We set out to find which of 12 films that contain titanium has a density of states near the Fermi level of 1.22 states/eV per atom, within 0.04 states/eV per atom, calculating the density of states near the Fermi level with PBE in VASP for one candidate at a time. For each of the candidates, the mean nearest-neighbour distance is available from previous calculations, as shown below.

<table>
<tr><th>candidate</th><th>crystal structure</th><th>film</th><th>mean nearest-neighbour distance (Å)</th></tr>
<tr><td>ZrTiCoSi2(100)</td><td>I-4m2</td><td>5.7 Å</td><td>2.46</td></tr>
<tr><td>TiCoSi(001)</td><td>Pnma</td><td>6.9 Å</td><td>2.36</td></tr>
<tr><td>Ti3Al2Ga(001)</td><td>P2/m</td><td>13.9 Å</td><td>2.78</td></tr>
<tr><td>TiWN(11-20)</td><td>P3m1</td><td>6.0 Å</td><td>2.02</td></tr>
<tr><td>TiGe2(100)</td><td>Fddd</td><td>3.8 Å</td><td>2.54</td></tr>
<tr><td>TiCoAuMo(110)</td><td>P4mm</td><td>9.0 Å</td><td>2.53</td></tr>
<tr><td>Ti2NbN3(001)</td><td>Immm</td><td>18.3 Å</td><td>2.11</td></tr>
<tr><td>Ti2Zn(110)</td><td>I4/mmm</td><td>6.4 Å</td><td>2.70</td></tr>
<tr><td>TiTaS2(100)</td><td>Imm2</td><td>6.6 Å</td><td>2.43</td></tr>
<tr><td>Ti6CN5(100)</td><td>C2/m</td><td>4.5 Å</td><td>2.07</td></tr>
<tr><td>TiTaN(100)</td><td>Cmmm</td><td>7.0 Å</td><td>2.09</td></tr>
<tr><td>TiNb(100)</td><td>Cmmm</td><td>4.9 Å</td><td>2.74</td></tr>
</table>

The selection was guided by the trend seen earlier for films that contain titanium, in which a larger mean nearest-neighbour distance mostly comes with a higher density of states near the Fermi level. We began with TiNb(100) and obtained a density of states near the Fermi level of 1.53 states/eV per atom. That was higher than wanted, so the search continued with TiCoAuMo(110), which has a smaller mean nearest-neighbour distance at 2.53 Å. Its result was 1.22 states/eV per atom. The search therefore stopped with this crystal as the one being looked for.